A screen of crystals of space group P6/mmm for a chosen density

Among 12 crystals of space group P6/mmm, we look for a density of 6.4 g/cm³, give or take 0.5 g/cm³. The candidates are calculated one after another using revPBE in VASP. The table below gives the known mean atomic mass of each candidate.

```
candidate  mean atomic mass (u)
Zn                         65.4
Mo                         96.0
Ta                        180.9
Pb                        207.2
Bi                        209.0
W                         183.8
B                          10.8
In                        114.8
Ga                         69.7
Rh                        102.9
CeRh3B2                    78.4
Y                          88.9
```

Among crystals of space group P6/mmm, a higher mean atomic mass has mostly gone with a higher density in earlier results, which helps us decide what to try.

The search begins with Y, which gives 4.4 g/cm³.

The value falls short, so we look for a higher mean atomic mass. In has 114.8 u and gives 6.6 g/cm³.

That lies close enough to 6.4 g/cm³, so this is the crystal the search was meant to find.